Looking among 11 crystals of space group Cmmm that contain platinum for a mean nearest-neighbour distance of 2.55 Å within 0.01 Å. Mean nearest-neighbour distance is calculated for one candidate at a time, with EAM in LAMMPS. The candidates, with mean atomic mass as already known:

| candidate | mean atomic mass (u) |
|---|---|
| Fe2Co3Pt | 80.59 |
| FePt3 | 160.27 |
| Fe7Pt | 73.25 |
| TiPt2 | 146.01 |
| Cu5AgPt2 | 101.97 |
| Co2NiPt3 | 126.97 |
| Fe2CoPt | 91.43 |
| Co3Pt | 92.97 |
| CuPt3 | 162.20 |
| Fe2Ni5Pt | 75.03 |
| AuPt3 | 195.55 |

Among crystals of space group Cmmm that contain platinum, a higher mean atomic mass has mostly gone with a larger mean nearest-neighbour distance in earlier results. The choice follows this.

1. AuPt3 first: 2.79 Å.
2. This is too high, so a crystal with a lower mean atomic mass is taken next: Co2NiPt3, whose mean atomic mass is 126.97 u. It gives 2.61 Å.
3. The last two results, joined by a straight line, reach the target at a mean atomic mass of approximately 104.11 u. The next candidate is therefore Cu5AgPt2 (101.97 u), giving 2.57 Å.
4. By a straight line through the last two points, the target lies near 89.47 u in mean atomic mass. Fe2CoPt (91.43 u) is nearest and gives 2.56 Å.

This crystal meets the target of 2.55 Å within tolerance. Search ends.